The task: find the biaxial strain in the (0001) plane at which Ge (P6_3/mmc) has a volume per atom of 24.82 Å³, give or take 0.08 Å³. Each trial is a GFN1-xTB calculation run in tblite. Keep in mind that results can be obtained for -2.4, -1.2, 0, +1.2 and +2.4 % only, so those are the settings we can check.

Our first try is at 0 %, and it comes out at 24.38 Å³. With the result too low, we use a piece of physics: stretching a crystal usually gives it more volume. That puts the next setting at +1.2 %, and the calculation gives 24.77 Å³. That is close enough to the target of 24.82 Å³, and we can stop.